Here we want to know what strain along [001] under uniaxial stress brings the mean nearest-neighbour distance of RuB2 (Pmmn) to 1.895 Å, within a tolerance of 0.001 Å. Each step is a calculation with MACE-MPA-0 using MACE. Keep in mind that runs can only be done at the following settings: -1, 0, +1 and +2 %.

Starting at -1 %, the result is 1.910 Å. The first run already used a setting at the end of the range, and its value came out too high. That leaves only the settings on one side of it, so the next run uses +1 %. It gives 1.900 Å. A straight line through the last two runs reaches the target at about +2.0 %. The nearest available setting is +2 %, which gives 1.895 Å. Since this lies within the tolerance, no further runs are needed.